For Al2Ga2AsP3 (Pm), the pressure is varied until the lattice parameter c comes to 6.794 Å within 0.003 Å. Runs use tblite 0.8.0 with GFN1-xTB. The available settings are 0, 0.5, 1, 1.5 and 2 GPa. Runs at other settings are not possible.

The first run, at 1 GPa, gives 6.801 Å. With the value too high, the search moves toward 1.5 GPa because pressure usually shortens the lattice parameters. That run gives 6.785 Å. The target 6.794 Å lies between the results for the neighbouring settings 1 GPa and 1.5 GPa, but neither is within the tolerance. The closest is 1 GPa, with 6.801 Å. A straight line between the two results reaches the target at about 1.22 GPa.